**Screening crystals that contain oxygen by refractive index at 193 nm**

The refractive index at 193 nm of 14 crystals that contain oxygen is not yet known. One with 1.42, within 0.04, is wanted. They are calculated one at a time with PBEsol in GPAW.

The band gap of each candidate is known from earlier calculations. The table lists it.

| candidate | structure | band gap (eV) |
|---|---|---|
| PdPb3O4 | I4/mmm | 0.00 |
| LuYO3 | Pnma | 4.23 |
| CaNbO3 | R-3c | 0.00 |
| TiFeO3 | R-3 | 0.00 |
| SrTiO3 | cubic perovskite | 1.85 |
| Mg4ZnHgO6 | P-3m1 | 1.22 |
| Mn3TeO6 | R-3 | 0.00 |
| Ti2FeNiO6 | R3 | 0.00 |
| Ta2MoO8 | Cmm2 | 1.23 |
| Sr2SiGeO6 | P4/mmm | 1.14 |
| Lu2NbVO8 | C2 | 2.59 |
| Mg5ZnO6 | P-6m2 | 2.59 |
| W3MoO12 | I4mm | 0.31 |
| Ca6SiSnO2 | P4/mmm | 0.00 |

Among crystals that contain oxygen, those with a larger band gap mostly have a higher refractive index at 193 nm. Earlier results show this. The search uses it. SrTiO3 goes first and gives 1.93. Since this exceeds the target, the search moves to a smaller band gap. W3MoO12 has 0.31 eV and gives 1.51. The result lies above the target. Next is PdPb3O4, with a smaller band gap of 0.00 eV. It gives 1.40. This crystal is the one sought. No further candidates need checking.